Using Quantum ESPRESSO 7.5 with PBEsol, we search for the pressure giving AlP (zinc blende) an elastic constant C12 of 72.8 GPa, within 0.9 GPa. Runs can only be done at 0, 1.5, 3 and 4.5 GPa.

The first run, at 0 GPa, gives 66.1 GPa. Since the opening run used a limiting setting and its value was too low, only one side is left to try. Running 3 GPa next gives 78.8 GPa. A straight line through the last two runs reaches the target at about 1.6 GPa. The nearest available setting is 1.5 GPa, which gives 72.5 GPa. This lies within the tolerance of the target, so the search ends after three runs.